Among 10 sheets that contain sulfur, the target is an electron affinity of 4.392 eV to within 0.050 eV. Calculations use PBE+D3(BJ) in the unnamed plane-wave code and treat one candidate at a time. The candidates and their mean nearest-neighbour distances, as obtained in earlier calculations, are as follows.

```
candidate                          form  mean nearest-neighbour distance (Å)
WS2               turned 180°, S over W                               2.4090
AsPS3                          2 layers                               2.1690
Au2SO4                         2 layers                               1.6632
SnS2        parallel, S over a deeper S                               2.5838
GaIn3Se3S                  single layer                               2.5429
ZrHf2Te2S4                 single layer                               2.6168
WMoS4                          3 layers                               2.4030
GaS                            3 layers                               2.3424
Sb2TeSeS                       3 layers                               2.7918
HfSeS                          3 layers                               2.5850
```

Earlier results for sheets that contain sulfur show that those with a larger mean nearest-neighbour distance mostly have a larger electron affinity. This guides the choice of candidates.

We start with AsPS3: 3.886 eV.

Too low. Next is GaIn3Se3S, whose mean nearest-neighbour distance is larger at 2.5429 Å. Result: 4.383 eV.

The search therefore ends: this is the crystal sought.